The aim is to find the share of In replaced by Al that brings the density of Ga2In6Te3Se5 (Pm) to 5.4 g/cm³, within 0.1 g/cm³. This is done by a sequence of calculations with LDA in SIESTA. The settings open to calculation are restricted to 0, 16.7, 66.7, 83.3 and 100 %.

The first run, at 0 %, gives 5.7 g/cm³.

The first run was made at the outermost setting available, and the value it gave lies above the target. Only settings on one side therefore remain, and the next run is made at 16.7 %, which gives 5.4 g/cm³.

This is within the tolerance, and the search ends.